The search seeks, among 9 point defects in crystals that contain arsenic, one with a defect formation energy of 1.321 eV to within 0.080 eV, calculating each candidate in turn with SevenNet-0+D3(BJ) in SevenNet. The maximum shift of a host atom of each candidate, known from earlier calculations, is listed below.

| candidate | crystal structure | defect | max. shift of a host atom (Å) |
|---|---|---|---|
| Al2In3As2P3 | R3m | As vacancy (next to 4 Al), cell of 29 atoms | 0.58 |
| AlGa5As4P2 | Pm | As vacancy (site 2 of 4), cell of 23 atoms | 0.58 |
| ZnGeAs2 | I-42d | Ge vacancy, cell of 31 atoms | 0.50 |
| Al4GaInAs2P4 | C2 | Al-on-Ga antisite, cell of 48 atoms | 0.02 |
| Ga8Sb2As3P3 | Pm | As-on-Ga antisite (site 2 of 8), cell of 32 atoms | 0.16 |
| In6As5P | Cm | In-on-As antisite (site 4 of 5), cell of 36 atoms | 0.13 |
| GaInAsP | R3m | In-on-As antisite, cell of 28 atoms | 0.15 |
| Al3In3As5P | Pmm2 | As-on-In antisite (site 2 of 3), cell of 24 atoms | 0.14 |
| AlAs | zinc blende | As-on-Al antisite, cell of 32 atoms | 0.06 |

Candidates are selected according to a trend among point defects in crystals that contain arsenic: earlier results show that a larger maximum shift of a host atom mostly goes with a higher defect formation energy.

The In-on-As antisite in GaInAsP is taken first and gives 1.546 eV. To lower the result, the In-on-As antisite in In6As5P, with a smaller maximum shift of a host atom of 0.13 Å, is calculated next: 1.333 eV. This crystal is therefore the one sought, and the search ends.